### Search of crystals that contain iodine for a target band gap

The search covers 15 crystals that contain iodine. Target: a band gap of 2.12 eV, tolerance 0.10 eV. Each candidate is calculated separately with r2SCAN+rVV10 in VASP 6.6.1.

Known mean nearest-neighbour distances of the candidates, from earlier calculations, are as follows.

\begin{tabular}{lr}
\hline
candidate & mean nearest-neighbour distance (Å) \\
\hline
GeBi2I2 (R-3m) & 3.06 \\
Ga2IN (P-6m2) & 2.41 \\
TlI (P6\_3/mmc) & 3.42 \\
AsI3 (R-3) & 2.70 \\
CdI2 (R-3m) & 3.00 \\
ZrIN (R-3m) & 2.46 \\
SnPbI4 (R-3m) & 3.21 \\
PtIClO8 (R3) & 1.69 \\
CdGe2I6 (P-3m1) & 3.00 \\
BiSeI (Pnma) & 2.90 \\
Ag2PbBiI (P3m1) & 2.93 \\
PbI2 (P3m1) & 3.24 \\
ScPbPI2 (P-6m2) & 2.95 \\
Ag2PbAsI (P3m1) & 2.74 \\
GeSnI2O2 (P4mm) & 2.57 \\
\hline
\end{tabular}

Among crystals that contain iodine, mean nearest-neighbour distance and band gap mostly rise together in earlier results: a larger mean nearest-neighbour distance goes with a larger band gap. The search uses this.

1. The first candidate is Ag2PbAsI, with a band gap of 0.74 eV.
2. To raise the value, a crystal with a larger mean nearest-neighbour distance is taken: PbI2, at 3.24 Å. Its result is 2.60 eV.
3. From a straight line through the two latest results, the target corresponds to a mean nearest-neighbour distance of about 3.11 Å. The next candidate is GeBi2I2, at 3.06 Å, with a result of 0.00 eV.
4. A straight line through the last two results places the target at a mean nearest-neighbour distance of about 3.21 Å. Of the remaining candidates, SnPbI4 is nearest, at 3.21 Å, and gives 2.22 eV.

This crystal satisfies the requirement, so no further candidates are checked. Total: four runs.